Exercise: at which pressure does the minimum direct gap of P4S5 (P2_1/m) reach 1.973 eV, within 0.010 eV? We answer this with calculations using PBEsol+D3(BJ) in GPAW. All structures were first relaxed. This was done with r2SCAN+D3(BJ). Only the following settings can be computed: 0, 1, 2 and 3 GPa.

The first run is at 2 GPa. It gives 1.998 eV. This is too high. One run does not show which way to go. So a second run is made at 1 GPa. It gives 2.072 eV. Wrong direction. Next is 3 GPa, on the other side, which gives 1.927 eV. Compare the neighbouring settings 2 GPa and 3 GPa. One result lies above 1.973 eV and one below. Neither is within the tolerance, so no setting fits. The nearer result belongs to 2 GPa: 1.998 eV. A straight line between them meets the target at about 2.4 GPa.